Using PBEsol in VASP, I searched for the share of Pb replaced by Sn that brings the mean nearest-neighbour distance of CsPbCl3 (cubic perovskite) to 2.998 Å, within 0.003 Å. The settings are limited to 0, 25, 50, 75 and 100 %, so any run has to use one of them.

I began with a run at 100 % and got 2.984 Å. My first run used a setting at one end of the available range, and its value was already too low. That left only the settings on one side, so I ran 50 % next, which gave 2.997 Å. With 2.997 Å at 50 %, the target of 2.998 Å is met. The search took two runs.